From a pool of 10 crystals that contain vanadium, one candidate at a time is calculated with PET-OMat-S in UPET, with the goal of finding an elastic constant C11 of 206.6 GPa to within 10.0 GPa. Earlier calculations provide the formation energy for every candidate, as summarised in the following table.

```
candidate,structure,formation energy (eV/atom)
V2NiMoSi2,R3m,-0.11
TaVN2,P-6m2,-1.16
TiVSi,R3m,-0.09
NbVC,P3m1,-0.45
VNi2RuSi8,P4/mmm,-0.24
ZrTi4V2N7,R3m,-1.54
Hf2VC3,I4/mmm,-0.71
VWN2,P-3m1,-0.71
V3NiSi4,R3,-0.43
VMo3,Fm-3m,-0.09
```

In the case of crystals that contain vanadium, earlier work shows that a higher formation energy is largely associated with a lower elastic constant C11, and the search is steered accordingly.

1. The search starts with ZrTi4V2N7, yielding 455.2 GPa.
2. Since the result lies above the target, the next candidate should have a higher formation energy. The choice is Hf2VC3 (-0.71 eV/atom), giving 463.9 GPa.
3. Contrary to expectation, Hf2VC3 takes the result further from the target. The formation energy is thus not all that matters, and the search proceeds. Since the result lies above the target, the next candidate should have a higher formation energy. The choice is TiVSi (-0.09 eV/atom), giving 128.8 GPa.
4. A linear estimate based on the two latest results gives a formation energy of about -0.23 eV/atom. The closest remaining crystal, VNi2RuSi8 (-0.24 eV/atom), yields 233.0 GPa.
5. A linear estimate from the last two results suggests that the target corresponds to a formation energy near -0.20 eV/atom. The nearest remaining candidate is V2NiMoSi2, with -0.11 eV/atom, which yields 212.2 GPa.

Agreement with 206.6 GPa is achieved within the tolerance, identifying this crystal as the one sought.